Candidates for a given bulk modulus among crystals of three elements

The question addressed is which of 8 crystals of three elements has a bulk modulus of 29.1 GPa, within 3.0 GPa. The bulk modulus is calculated one candidate at a time with RPBE in the unnamed plane-wave code. Earlier calculations provide the volume per atom of every candidate, as shown below.

| candidate | volume per atom (Å³) |
|---|---|
| CdHg2Te3 (P3m1) | 38.37 |
| Mg3GaN (Pm-3m) | 16.40 |
| Al2NiRu (P4/mmm) | 13.17 |
| CdHg2Se3 (P3m1) | 31.72 |
| Mg3GaP (Pm-3m) | 24.03 |
| ZrTiH2 (Pmmm) | 11.82 |
| CdHg2S3 (P3m1) | 27.74 |
| Mg3GaC (Pm-3m) | 17.71 |

For crystals of three elements, it is known from earlier results that a larger volume per atom mostly goes with a lower bulk modulus. Candidates are chosen with this in mind.

A first calculation was made for ZrTiH2, giving 112.9 GPa. The last result lies above the target, which points to a crystal with a larger volume per atom. CdHg2S3, at 27.74 Å³, produces 44.2 GPa. From a straight line through the last two points, the target is expected at a volume per atom of about 31.24 Å³. The run was made for CdHg2Se3, whose volume per atom of 31.72 Å³ is closest, giving 37.0 GPa. The linear estimate based on the last two results is a volume per atom of about 36.09 Å³. Since CdHg2Te3, with 38.37 Å³, comes nearest among the remaining candidates, it was chosen, and 29.0 GPa was found. Since this crystal meets the target, it is taken as the result of the search, which required four runs.